Dependence of the minimum direct gap of CdCl2 (R-3m) on the biaxial strain in the (0001) plane

At what biaxial strain in the (0001) plane does the minimum direct gap of CdCl2 (R-3m) come to 4.283 eV, within 0.020 eV? To find out, calculations were run with r2SCAN+rVV10 in VASP. All structures had first been relaxed using PBE+D3(BJ), and these calculations start from the relaxed geometries. Calculations are available only at the settings -1.2, 0, +1.2 and +2.4 %.

Starting at 0 %, the calculation produces 4.237 eV. The value is below the target, and one result alone does not indicate the direction to go. A second run at −1.2 % gives 4.291 eV. The result falls within the tolerance, which ends the search after two runs. Between the runs, an interpolated estimate gives about −1.02 % as the setting for exactly 4.283 eV.